**Which of the crystals that contain sulfur has the wanted effective hole mass**

We look for an effective hole mass of 0.484 mₑ, within 0.020 mₑ, among 10 crystals that contain sulfur. The candidates are calculated one after the other with PBE, run in FLEUR MaX-R8.1. The atomic positions and cell shapes had already been relaxed with PBEsol. The present calculations start from those structures. We start from values found in earlier calculations. The following table gives the band gap for each candidate.

```
candidate,band gap (eV)
Sr4SeS3 (Pm-3m),2.4
Y2Se2S (P-6m2),0.9
Li2S (antifluorite),3.4
AgBiS2 (R-3m),0.4
CdS (zinc blende),1.2
Pb2SeS (P3m1),1.1
La2SO2 (P-3m1),3.1
Sr3CaS4 (Pm-3m),2.4
CaPbS2 (R-3m),1.7
MgPbSeS (R3m),0.8
```

Among crystals that contain sulfur, a larger band gap has mostly gone with a larger effective hole mass in earlier results. This helps us decide which candidate to try.

We begin with Y2Se2S. Its effective hole mass comes out as 0.289 mₑ. Too low. To bring the value up, we move to a larger band gap. The next candidate is Pb2SeS with 1.1 eV, and it gives 0.269 mₑ. This is a setback. Pb2SeS lands further from the target, contrary to the rule of thumb, which shows that the band gap is not the only factor. We keep searching. We are below the target, so the next crystal should have a larger band gap. CdS fits, with 1.2 eV, and gives 0.299 mₑ. The result falls short of the target. So we look for a larger band gap and take CaPbS2, with 1.7 eV. Its result is 0.321 mₑ. The value is below the target. We therefore choose Sr4SeS3, which has a larger band gap of 2.4 eV, and obtain 0.487 mₑ. The result lies within the tolerance, so we have found the crystal we wanted after five runs.